Target uniaxial stress for CuI (P4/nmm): search over strain along [110] under uniaxial stress

For CuI (P4/nmm), the strain along [110] under uniaxial stress giving a uniaxial stress of -0.029 GPa within 0.008 GPa is located by calculations with PBE+D3(BJ) in VASP. Calculations are available only at the following settings: -2, -1, +1 and +2 %.

The search starts at +2 %, with a result of 0.064 GPa.

It is known that more stretching needs more tensile stress. As the value was too high, the search moved to -1 %, and the result was -0.030 GPa. This lies within the tolerance of the target value, and the search ends here.